I used PW91 in FLEUR MaX-R8.1 to find which of 11 films with (001) faces reaches a maximum atomic spin moment of 0.678 μB. The tolerance was 0.100 μB, and each run covered one candidate. The structures were not relaxed with the method used here. That step was done with PBEsol. Here is the density of states near the Fermi level of each candidate, taken from earlier calculations.

\begin{tabular}{lrrr}
\hline
candidate & crystal structure & film & DOS within 0.2 eV of the Fermi level (states/eV per atom) \\
\hline
FeCo2Pt(001) & – & 9 Å, Fe at the surface & 0.94 \\
AlCo2Ru2(001) & – & 7 Å, Co at the surface & 1.59 \\
Ni(001) & fcc & 8.7 Å & 1.62 \\
CoWMo(001) & – & 13 Å, Co at the surface & 1.08 \\
CoPt(001) & – & 9 Å, Pt at the surface & 1.25 \\
Co2Ni2Cu(001) & – & 12 Å, Co at the surface & 1.11 \\
MnSe(001) & – & 8 Å, Mn at the surface & 0.38 \\
MnZn2Se3(001) & – & 8 Å, Zn at the surface & 0.37 \\
MnAlGe(001) & P4/nmm & 17.5 Å & 0.47 \\
FeCo(001) & Cmme & 7.9 Å & 1.30 \\
Co2PtSi(001) & – & 9 Å, Si at the surface & 1.09 \\
\hline
\end{tabular}

Earlier results for films with (001) faces show that those with a higher density of states near the Fermi level mostly have a smaller maximum atomic spin moment. I used that to choose among the candidates.

1. I started with MnAlGe(001), which gives 2.035 μB.
2. The result is above the target. I moved to a crystal with a higher density of states near the Fermi level, CoWMo(001) with 1.08 states/eV per atom. It comes out at 1.120 μB.
3. The last two results, on a straight line, reach the target at a density of states near the Fermi level near 1.37 states/eV per atom. Among the candidates left, FeCo(001) is nearest with 1.30 states/eV per atom. It comes out at 2.583 μB.
4. With FeCo(001), the rule of thumb failed. Other factors besides density of states near the Fermi level matter here. With the result too high, Ni(001) follows, having a higher density of states near the Fermi level of 1.62 states/eV per atom. It gives 0.744 μB.

So this is the crystal that meets 0.678 μB.